**Which of the crystals of four elements reaches a given density**

Which of 11 crystals of four elements has a density of 9.94 g/cm³, within 0.20 g/cm³? This is answered by calculating the density of one candidate at a time, with vdW-DF-cx in SIESTA.

Each candidate's mean atomic mass was available from the start and is listed below.

| candidate | mean atomic mass (u) |
|---|---|
| AlBSbN (P-6m2) | 43.39 |
| NiPdPtRu (Pmmm) | 115.32 |
| ZrHfCN (P3m1) | 73.93 |
| K2AgPdF6 (Fm-3m) | 40.65 |
| TaNbWP3 (Cm) | 91.77 |
| NbAgSe2O7 (Cmcm) | 42.79 |
| ScFeBi2O6 (C2/m) | 61.48 |
| AlCdSbSe (R3m) | 85.03 |
| HfSi3SnC3 (R3m) | 52.19 |
| Sr2TaFeO6 (P4/mmm) | 50.80 |
| Ba2HfTiO6 (Fm-3m) | 59.70 |

Among crystals of four elements, earlier results suggest that a higher mean atomic mass mostly goes with a higher density. The search uses this to choose the next candidate. First, Ba2HfTiO6 is calculated. Its density is 7.34 g/cm³. The last result is too low, so a crystal with a higher mean atomic mass is next: AlCdSbSe, whose mean atomic mass is 85.03 u. It gives 4.84 g/cm³. With AlCdSbSe, the result went the wrong way. This shows that the mean atomic mass is not the only factor, and the search continues from here. To bring the result up, the search picks a crystal with a higher mean atomic mass: NiPdPtRu (115.32 u). It gives 14.16 g/cm³. The last result is too high, so a crystal with a lower mean atomic mass is next: TaNbWP3, whose mean atomic mass is 91.77 u. It gives 9.96 g/cm³. This crystal fits the search, and no further candidates are needed.